The task is to find which of 15 crystals that contain antimony has a minimum direct gap of 0.8 eV, within 0.1 eV. We shall calculate the minimum direct gap with PBEsol in SIESTA 5.4.2, taking one candidate after another. The crystal structures used here had already been relaxed with r2SCAN, which is a different method. We can make use of the mean atomic mass, which is known for every candidate and given in this table.

| candidate | mean atomic mass (u) |
|---|---|
| TlSbO3 (R-3) | 74.8 |
| ScSbO3 (R-3) | 42.9 |
| K2TaSbO6 (P4/mmm) | 47.7 |
| TaSbO5 (Cmmm) | 54.7 |
| NbSbO4 (P2_1/c) | 46.4 |
| Al7Sb6As (R3m) | 71.0 |
| NbSbO4 (Pnna) | 46.4 |
| LaSc2SbO6 (R32) | 44.7 |
| B2SbAs (R3m) | 54.6 |
| Al5GaSb6 (P-4m2) | 77.9 |
| TaNbSb2O10 (Pm) | 48.4 |
| Al3SbAsP (Cm) | 51.4 |
| B5Sb3As2 (Imm2) | 56.9 |
| Al4Sb3As (R3m) | 68.5 |
| Sc2NbSbO8 (Cm) | 36.0 |

Among crystals that contain antimony, a higher mean atomic mass has mostly gone with a smaller minimum direct gap in earlier results, and this helps us decide what to try next.

The search starts with TaSbO5, for which we obtain 0.3 eV. That is too low, so we pick a crystal with a lower mean atomic mass: K2TaSbO6, whose mean atomic mass is 47.7 u. It gives 1.3 eV. Using a linear estimate from the last two results, the target should lie at a mean atomic mass of about 51.2 u. The nearest candidate left is Al3SbAsP, at 51.4 u, which gives 0.8 eV. That is close enough to the target of 0.8 eV, so the search ends with this crystal.